Finding the biaxial strain in the (001) plane that gives Si2GeO6 (C2) a chosen band gap

We want to find the biaxial strain in the (001) plane at which the band gap of Si2GeO6 (C2) comes to 4.531 eV, to within 0.005 eV, and use PBE calculations in VASP for this purpose. We cannot choose the setting freely, because runs are possible only at 0, +0.8, +1.6 and +2.4 %.

The search begins at +2.4 %, where the value is 4.469 eV. Since the first run, made at the end of the range, gave a value that was too low, every setting that could raise it lies on the same side. We take +1.6 % next and find 4.501 eV.

From a straight line through the two latest points, the target should lie near +0.85 %. The closest setting available, +0.8 %, yields 4.533 eV. This result is close enough to the target of 4.531 eV, and the search stops after three runs.